Searching crystals of space group P4/mmm for a chosen maximum zone-centre phonon frequency without LO shift

The task: find, among 16 crystals of space group P4/mmm, a crystal whose maximum zone-centre phonon frequency without LO shift comes within 20.00 cm⁻¹ of 104.73 cm⁻¹. CP2K 2026.2 computes one candidate after the other with PBEsol.

Earlier calculations already give the bulk modulus of each candidate, listed below.

```
candidate,bulk modulus (GPa)
NiRuSi4,167.0
ScInN2,192.4
ScAlAs2,85.1
ScAlSb2,65.5
ScAlP2,99.5
TiAlPt2,213.8
TaCo2Ir,298.0
PtGeTeSe,96.2
PdPt,253.6
CuGeTeSe,71.3
TaVC2,331.6
Al2SbAs,71.3
GeSnTeSe,51.5
NiIrSi4,178.3
Ba2ZrSnO6,147.0
BaTaAsO2,129.9
```

For crystals of space group P4/mmm, earlier results link the two properties: where the bulk modulus is higher, the maximum zone-centre phonon frequency without LO shift is mostly higher too. That pattern steers the search.

1. We begin with ScAlAs2, which gives 267.27 cm⁻¹.
2. Since the value lies above the target, we choose GeSnTeSe for its lower bulk modulus, 51.5 GPa. Its result is 116.73 cm⁻¹.

That matches the target of 104.73 cm⁻¹, and the search ends after two runs.